Which of 12 crystals that contain nitrogen has a band gap of 1.30 eV, within 0.20 eV? I calculated the band gap with HSE06 in the unnamed plane-wave code, one candidate at a time. I used crystal structures that had already been relaxed with PBEsol. The table gives the mean atomic mass of each candidate, which I knew beforehand:

```
candidate          mean atomic mass (u)
HfGeN2 (R3m)                         70
ZrTaCN (P3m1)                        75
Al3GaIn2N6 (Cm)                      39
AlN (zinc blende)                    20
ZrCrN2 (P4/mmm)                      43
Al5B3N8 (Pm)                         17
Co4Ni4CN (P4/mmm)                    50
Y3Sc4InN8 (Pmmm)                     42
KH2N (I-4)                           14
Mn4Co4CN (P4/mmm)                    48
ZrTiMo2N4 (P3m1)                     48
AgH2N (I-4)                          31
```

To pick the next candidate, I leaned on a pattern seen in earlier results for crystals that contain nitrogen: where the mean atomic mass is higher, the band gap is mostly smaller.

The search opens with Al3GaIn2N6, whose band gap turns out to be 2.82 eV.

The value is too high, so the next candidate has a higher mean atomic mass: Co4Ni4CN, at 50 u, giving 0.00 eV.

A linear estimate points to a mean atomic mass of roughly 45 u. Among the remaining crystals, ZrCrN2 is closest at 43 u, and its result is 0.00 eV.

Since the value is too low, I chose Y3Sc4InN8, with a mean atomic mass of 42 u, which is lower. The result is 1.24 eV.

With this, the search is over: this crystal is the one I was after.